### Finding the pressure that gives MgCu3O4 (P-43m) a specified volume per atom

For MgCu3O4 (P-43m), the pressure is sought at which the volume per atom equals 10.933 Å³ within a tolerance of 0.050 Å³. The calculations are done with PBE in VASP. Calculations can be carried out only at the following settings: 0, 4, 8 and 12 GPa.

The initial calculation at 0 GPa yields 11.868 Å³. The current value is too high. It is known that pressure lowers the volume per atom, so the search continues with 4 GPa, which yields 11.522 Å³.

The straight line through the two most recent results meets the target at roughly 10.8 GPa. At 12 GPa, the nearest setting available, the result is 10.960 Å³. This result is acceptable within the tolerance, which ends the search.

A complete list of the runs, given in the order in which they were performed, is provided in the table below.

| pressure (GPa) | volume per atom (Å³) |
|---|---|
| 0 | 11.868 |
| 4 | 11.522 |
| 12 | 10.960 |